Exercise: which of 12 films that contain strontium has a surface energy of 0.873 J/m², within 0.020 J/m²? The surface energy is calculated with MACE-MPA-0 in MACE 0.3.16, one candidate at a time. The table lists the mean nearest-neighbour distance for each candidate. These values come from earlier calculations.

<table>
<tr><th>candidate</th><th>crystal structure</th><th>film</th><th>mean nearest-neighbour distance (Å)</th></tr>
<tr><td>Sr2VO4(001)</td><td>I4/mmm</td><td>19.1 Å</td><td>2.12</td></tr>
<tr><td>Sr2Cu3O5(100)</td><td>Cmmm</td><td>3.9 Å</td><td>2.02</td></tr>
<tr><td>BaSrPI(11-20)</td><td>R3m</td><td>4.6 Å</td><td>3.02</td></tr>
<tr><td>SrSi2(110)</td><td>I4_1/amd</td><td>14.0 Å</td><td>2.60</td></tr>
<tr><td>BaSrCuO3(100)</td><td>C2/m</td><td>19.5 Å</td><td>2.19</td></tr>
<tr><td>SrCo2As2(101)</td><td>I4/mmm</td><td>3.7 Å</td><td>2.49</td></tr>
<tr><td>SrCaTi2O6(100)</td><td>I-42m</td><td>8.1 Å</td><td>2.01</td></tr>
<tr><td>SrPd2Ge2(100)</td><td>I4/mmm</td><td>6.5 Å</td><td>2.65</td></tr>
<tr><td>Sr2ZrTiO6(100)</td><td>I4/m</td><td>5.7 Å</td><td>2.03</td></tr>
<tr><td>SrBiIO2(100)</td><td>Cmcm</td><td>8.8 Å</td><td>2.49</td></tr>
<tr><td>Sr2MgWO6(100)</td><td>I4/m</td><td>8.3 Å</td><td>2.02</td></tr>
<tr><td>SrTe(110)</td><td>rock salt</td><td>9.5 Å</td><td>3.25</td></tr>
</table>

What do earlier results tell us? For films that contain strontium, the surface energy is mostly lower when the mean nearest-neighbour distance is larger. We pick candidates with this in mind.

We start with SrSi2(110). The result is 0.671 J/m². This is too low. So we pick a crystal with a smaller mean nearest-neighbour distance: BaSrCuO3(100), with 2.19 Å. It gives 0.428 J/m². For BaSrCuO3(100) the value moved the wrong way. The rule of thumb fails here. The mean nearest-neighbour distance alone does not decide the result. We continue. We are too low. A crystal with a smaller mean nearest-neighbour distance should help. SrCaTi2O6(100) has 2.01 Å and gives 0.925 J/m². The last two results define a straight line. On it, the target falls at a mean nearest-neighbour distance of about 2.03 Å. Sr2ZrTiO6(100) comes closest, with 2.03 Å, and gives 0.760 J/m². The value is below the target. The next candidate should have a smaller mean nearest-neighbour distance. We take Sr2Cu3O5(100), whose mean nearest-neighbour distance is 2.02 Å. The result is 0.880 J/m². This matches the target of 0.873 J/m², so this crystal is the answer.